The task is to find, among 8 films that contain lithium, one whose electron affinity is 2.554 eV, within 0.050 eV. I calculate candidates one by one with PBE+D3(BJ) in GPAW. I relaxed the crystal structures beforehand with PBE, a different method from the one behind these values. Here is the band gap for each candidate, as known from earlier calculations.

\begin{tabular}{lrrr}
\hline
candidate & crystal structure & film & band gap (eV) \\
\hline
LiZnP(110) & half-Heusler & 6.1 Å & 0.81 \\
Li2AgBr3(010) & C2/m & 18.0 Å & 2.44 \\
LiBeP(100) & P4/nmm & 3.6 Å & 1.84 \\
Li2AgSb(100) & Cmcm & 12.1 Å & 0.41 \\
Li4IN(11-20) & R-3m & 7.7 Å & 1.81 \\
Li4CdP2(11-20) & R-3m & 8.7 Å & 1.04 \\
LiCuH2(110) & I-42d & 4.5 Å & 1.66 \\
LiZnSb(10-10) & P6\_3mc & 15.5 Å & 0.34 \\
\hline
\end{tabular}

For films that contain lithium, earlier results show the electron affinity mostly falling as the band gap rises. I use this to pick the next candidate.

My first calculation is for Li4CdP2(11-20) and gives 3.178 eV. Too high, so I move to a larger band gap. Li4IN(11-20) has 1.81 eV and comes out at 1.846 eV. Since the result lies below the target, I pick LiCuH2(110), whose band gap is smaller at 1.66 eV. It gives 2.540 eV. This meets the target 2.554 eV within the tolerance, and the search ends with this crystal.